The question is at which strain along [110] under uniaxial stress the minimum direct gap of ZrHfN2F2 (P-4m2) reaches 4.96 eV, within 0.01 eV, and G0W0@PBE calculations in VASP 6.6.1 are used to find it. The crystal structures were relaxed beforehand with PBEsol. Runs are only possible at 0, +1, +2 and +3 %, so the answer has to come from one of those settings.

The search begins at 0 %, which gives 4.98 eV. The first run used the setting at the very end of the range, and its result was too high, so the search continued with the settings on the only side left, beginning with +2 %. It gave 4.83 eV. Since the target falls between the values at 0 % and +2 %, +1 % was chosen as the next point, which yields 4.96 eV. That meets the target within the tolerance, so we can stop here.